### Finding a match for a specified Young's modulus among crystals that contain carbon

To find a crystal among 12 crystals that contain carbon whose Young's modulus equals 405 GPa within 10 GPa, we calculated the Young's modulus candidate by candidate using PET-MAD-S 1.6 in UPET 0.3.1. The candidates and their volume per atom, taken from earlier calculations, are summarised in the following table.

| candidate | volume per atom (Å³) |
|---|---|
| Cu2SeC2SN2 (Pm) | 18.109 |
| HfTa2CN2 (P3m1) | 11.233 |
| Ti2TaSiC2 (P6_3mc) | 12.307 |
| HfTiC2 (P4/mmm) | 11.433 |
| Zr2Hf2NbC3N2 (Imm2) | 12.132 |
| VMoC (I-4m2) | 11.868 |
| Si8GeSnC10 (P1) | 11.024 |
| Ta2NbCN2 (Amm2) | 11.635 |
| TaVC2 (P-6) | 10.887 |
| HfSi3Ge2C2 (Pmm2) | 16.003 |
| TaWC (P3m1) | 13.094 |
| Ti4CN3 (Pmmm) | 9.724 |

Earlier results for crystals that contain carbon show that those with a larger volume per atom mostly have a lower Young's modulus, and this trend guided the choice among the candidates. The first candidate, HfSi3Ge2C2, gives a Young's modulus of 104 GPa. This is below the target, so we turned to a crystal with a smaller volume per atom, namely Ti4CN3 (9.724 Å³), which gives 405 GPa. The crystal thus meets the target of 405 GPa within the tolerance and is the one the search was aimed at.